For WSiGe (I4mm), the biaxial strain in the (001) plane is adjusted until the calculated density lies within 0.1 g/cm³ of 10.6 g/cm³. All runs use PBEsol in GPAW 26.7.0. The set of permitted settings is restricted to -3, -1.5, 0, +1.5 and +3 %.

At 0 % the calculation yields 11.1 g/cm³.

Present result: too high. Relevant relation: stretching a crystal usually lowers its density. Next setting: +1.5 %. Result at +1.5 %: 10.9 g/cm³.

The linear estimate based on the last two runs is +3.8 %. At +3 %, the nearest setting available, the result is 10.6 g/cm³.

The tolerance is met, and no further runs are needed. The search took three runs.